**Biaxial strain in the (010) plane and the mean nearest-neighbour distance of LiTiCrO4 (Imma)**

This search looked for the biaxial strain in the (010) plane that brought the mean nearest-neighbour distance of LiTiCrO4 (Imma) to 1.971 Å, within 0.001 Å, using PBEsol calculations in VASP 6.6.1. Runs were possible only at 0, +0.8, +1.6 and +2.4 %.

The search began at 0 %, which gave 1.952 Å. At this point the result was too low. It is known that stretching a crystal usually moves its atoms apart, so the search moved to +0.8 %. This gave 1.963 Å. A straight line through the last two runs reached the target at about +1.38 %. The nearest available setting was +1.6 %, which gave 1.971 Å. Since this lay within the tolerance, the search was complete.